## The biaxial strain in the (001) plane at which ZnNi3C (Pm-3m) attains a given mean nearest-neighbour distance

The task is to find the biaxial strain in the (001) plane that brings the mean nearest-neighbour distance of ZnNi3C (Pm-3m) to 2.044 Å, within 0.001 Å, with PBE calculations in Quantum ESPRESSO 7.5. No settings other than 0, +1, +2 and +3 % were accessible to the calculations.

The initial run at 0 % yields 2.041 Å. Since stretching a crystal usually moves its atoms apart and the present value is too low, +1 % is the natural next setting. It yields 2.044 Å. The search thus ends after two runs, the target of 2.044 Å being met within the tolerance.